The question addressed is which of 11 crystals with the rock-salt structure has an elastic constant C12 of 313.5 GPa, within 6.0 GPa. The elastic constant C12 is calculated one candidate at a time with LDA in CP2K. The following table lists the mean nearest-neighbour distance of the candidates, taken from earlier calculations.

```
candidate	mean nearest-neighbour distance (Å)
BN	1.7326
LaP	2.9763
AlN	2.0018
LaBi	3.2560
LaS	2.8939
TiAs	2.5396
LaSb	3.2067
LaN	2.6202
InN	2.3146
LaSe	2.9971
LaAs	3.0376
```

In choosing candidates, use is made of earlier results for crystals with the rock-salt structure, in which a lower elastic constant C12 was mostly found where the mean nearest-neighbour distance was larger.

A first calculation was made for LaBi, giving 13.7 GPa. Since the result was too low, BN was chosen next for its smaller mean nearest-neighbour distance of 1.7326 Å. A value of 315.9 GPa was obtained. Since this crystal meets the target, it is taken as the result of the search, which required two runs.